Looking for the thickness of a film with (0001) faces that gives Al2O3 (R-3c) the wanted minimum direct gap

We want the minimum direct gap of Al2O3 (R-3c) at 4.96 eV, within 0.02 eV, and need the thickness of a film with (0001) faces that gets us there. Method: PBEsol, program: VASP 6.6.1. The available settings are limited to 4.3, 8.7, 13 and 17.4 Å, and the answer must be sought among these.

We started at 4.3 Å and got 3.41 eV. Since the first run already used an extreme setting and its value was too low, the search can only move one way. 13 Å is next and gives 4.91 eV. Still not there, though the direction is right. At 17.4 Å we get 4.95 eV. That is within the tolerance, so the search stops here after three runs.